The question is which pressure brings the minimum direct gap of Be2C (antifluorite) to 4.66 eV, within 0.01 eV. Runs with r2SCAN in VASP are used to find it. The calculations are available only at the following settings: 0, 5, 10, 15 and 20 GPa.

Starting at 0 GPa, the calculation returns 4.62 eV. The first run was made at an extreme setting. Its result was too low. This left only the settings on one side as candidates. The next choice was 5 GPa, which gave 4.66 eV. With this result, the target of 4.66 eV is met within the tolerance. The search is complete.